Using LDA in VASP 6.6.1, I calculated the lattice parameter a for one candidate at a time, to find which of 9 crystals with the fluorite structure reaches 5.79 Å within 0.07 Å. The mean atomic mass is already known for every candidate and is listed below:

```
candidate  mean atomic mass (u)
PbF2                       81.7
CoSi2                      38.4
TiTe2                     101.0
CeO2                       57.4
SnO2                       50.2
MgI2                       92.7
ZrO2                       41.1
SiTe2                      94.4
PtSe2                     117.7
```

Among crystals with the fluorite structure, a higher mean atomic mass has mostly gone together with a larger lattice parameter a in earlier results, and this guided the search.

I began with CeO2, whose lattice parameter a came out as 5.36 Å.

That is too low, so I took a crystal with a higher mean atomic mass next: MgI2, with a mean atomic mass of 92.7 u. It gave 7.33 Å.

As the value was too high, I moved to PbF2, whose mean atomic mass of 81.7 u is lower. It gave 5.81 Å.

That result identifies the crystal I was looking for, and no further candidates were examined.